# Adjusting the strain along [0001] under uniaxial stress to reach a target basal-plane Drude plasma energy in CoPtO2 (R-3m)

At which strain along [0001] under uniaxial stress does the basal-plane Drude plasma energy of CoPtO2 (R-3m) reach 5.549 eV? We allow a tolerance of 0.010 eV and find the answer with PBEsol calculations in the unnamed code. It helps to know from the start that runs are possible only at 0, +0.75, +1.5 and +2.25 % and at no setting in between.

The first run, at 0 %, gives 5.623 eV.
With +1.5 %, the next run gives 5.466 eV. We chose this setting because the first run, made at one end of the range, gave a value that was too high, which leaves only the settings on one side.
A linear estimate from the last two runs puts the target at about +0.71 %. The nearest setting we can use is +0.75 %, which gives 5.544 eV.
This is close enough to the target of 5.549 eV, so the search ends after three runs.